Which of 12 crystals that contain gallium has a shear modulus of 34.0 GPa, within 1.0 GPa? To answer this, we calculate the shear modulus with MACE-MPA-0 in MACE, one candidate at a time.

Each candidate's mean nearest-neighbour distance has been calculated before, and the values are summarised below.

| candidate | structure | mean nearest-neighbour distance (Å) |
|---|---|---|
| Al4Ga2As5P | Cm | 2.4504 |
| GaIn2Cu3O6 | P-3m1 | 1.9327 |
| Sc2AlGaP4 | P3m1 | 2.4399 |
| ScNbGa2Sb2 | Amm2 | 2.8132 |
| GaInTe2 | P4/mmm | 3.0452 |
| Al2Ga3InP6 | C2 | 2.3988 |
| Al4GaP5 | I-4m2 | 2.3784 |
| Al4GaAs3P2 | I-4m2 | 2.4312 |
| Sc2AlGa3N6 | P31m | 1.9573 |
| AlGa2InBi3As | Cm | 2.6626 |
| Al4Ga4As5PN2 | Cm | 2.1627 |
| Mg3Zn3Al3GaO12 | Cm | 1.9431 |

Earlier results for crystals that contain gallium show that those with a larger mean nearest-neighbour distance mostly have a lower shear modulus, and this guides the choice of candidates.

We begin with Al4GaAs3P2. Its shear modulus comes out as 38.2 GPa.

This is too high, so a crystal with a larger mean nearest-neighbour distance comes next: Al4Ga2As5P, with 2.4504 Å. It gives 34.5 GPa.

With this result the search ends: this crystal is the one that was looked for.